At which biaxial strain in the (110) plane does the mean nearest-neighbour distance of HgAl2Se4 (I-4) reach 2.4244 Å, within 0.0010 Å? We answer this with PBEsol calculations in VASP. The accessible settings are restricted to -3, -1.5, 0, +1.5 and +3 %.

The first run, at 0 %, gives 2.4435 Å. The value is too high. Since stretching a crystal usually moves its atoms apart, the next setting is -3 %, which gives 2.4242 Å. This is within tolerance of the target, and no further runs are needed. Interpolation between the runs places exactly 2.4244 Å at about -2.97 %.